This search aims to identify, among 12 films with (110) faces that contain gold, one whose work function equals 4.9 eV within 0.1 eV. The work function of each candidate is computed individually with PBE in VASP.

The table below lists the mean nearest-neighbour distance of each candidate, as obtained in earlier calculations.

```
candidate      crystal structure                     film  mean nearest-neighbour distance (Å)
InAu(110)                 P4/mmm                    8.0 Å                               2.9793
AgAu(110)                 P4/mmm                    8.2 Å                               2.8859
MnCo2Au(110)                Pmm2                    6.4 Å                               2.4490
LuAu(110)              CsCl type                   20.0 Å                               3.0204
VAu4(110)                   I4/m                    9.2 Å                               2.7917
LaAu2Sn(110)             Heusler                    7.7 Å                               3.0860
Au2Pd7(110)                    –  12 Å, Au at the surface                               2.7852
NbAu(110)                      –   9 Å, Au at the surface                               2.7929
NiAu2Pd(110)              P4/mmm                    4.1 Å                               2.6386
LuInAu2(110)             Heusler                    4.9 Å                               2.9248
InAuPdPt(110)               Pmm2                    4.8 Å                               2.8106
CsNaAu2(110)              P4/mmm                   11.1 Å                               3.1705
```

The choice of the next candidate is guided by earlier results for films with (110) faces that contain gold, in which a larger mean nearest-neighbour distance is mostly accompanied by a smaller work function.

1. The first calculation concerns NiAu2Pd(110). Its work function comes out at 5.3 eV.
2. To bring the result down, a candidate with a larger mean nearest-neighbour distance is needed. The next calculation is for Au2Pd7(110), with a mean nearest-neighbour distance of 2.7852 Å, and gives 5.2 eV.
3. As the value is too high, a candidate with a larger mean nearest-neighbour distance is selected, namely AgAu(110), with 2.8859 Å. Its result is 4.6 eV.
4. A straight line through the last two results puts the target at a mean nearest-neighbour distance of about 2.8356 Å. Of the remaining candidates, InAuPdPt(110) comes closest (2.8106 Å), and it gives 4.8 eV.

This satisfies the tolerance, so the crystal is the one sought. The search required four runs in total.